Pressure required for a target mean nearest-neighbour distance in NiSi2 (fluorite)

At which pressure does NiSi2 (fluorite) have a mean nearest-neighbour distance of 2.301 Å, within 0.002 Å? This is determined with PBEsol calculations in GPAW. The answer must come from runs at 0, 3, 6 and 9 GPa, since these are the only settings that can be computed.

The first run, at 0 GPa, gives 2.338 Å.

The value is too high. Since pressure usually brings the atoms closer together, the next run uses 6 GPa, which gives 2.312 Å.

From a straight line through the last two points, the target lies near 8.5 GPa. At 9 GPa, the nearest setting, the result is 2.300 Å.

The target is met within the tolerance, which ends the search.